Which of 8 carbon-doped crystals has a gap between filled and empty levels of 1.849 eV, within 0.030 eV, was determined by calculating the gap between filled and empty levels of the candidates one by one with PBE in GPAW 26.7.0.

Earlier calculations provide the distance to the site's neighbours for every candidate. These values are given below.

| candidate | crystal structure | defect | mean distance to neighbours (Å) |
|---|---|---|---|
| Ge3N4 | P6_3/m | C-doped, cell of 28 atoms | 1.9238 |
| Al4InAs2P3 | R3m | C-doped, cell of 30 atoms | 2.0361 |
| SiGe5N8 | R-3m | C-doped, cell of 28 atoms | 1.9845 |
| Si | diamond | C-doped, cell of 54 atoms | 2.0452 |
| SiGe2Sn | P3m1 | C-doped, cell of 36 atoms | 2.1321 |
| H4NF | P6_3mc | C-doped, cell of 36 atoms | 1.2321 |
| Al5AsP4 | R3m | C-doped, cell of 30 atoms | 2.0169 |
| Si7Ge3 | Imm2 | C-doped, cell of 30 atoms | 2.0111 |

For carbon-doped crystals, earlier results indicate that the gap between filled and empty levels is mostly smaller when the distance to the site's neighbours is larger. This relation was applied in selecting the candidates.

1. Initially, C-doped Al4InAs2P3 was calculated, and its gap between filled and empty levels was found to be 0.000 eV.
2. The value being below the target, the next candidate was C-doped H4NF, which has a smaller distance to the site's neighbours (1.2321 Å). It gave 1.861 eV.

This crystal matches the target of 1.849 eV within the tolerance and was accordingly taken as the result of the search.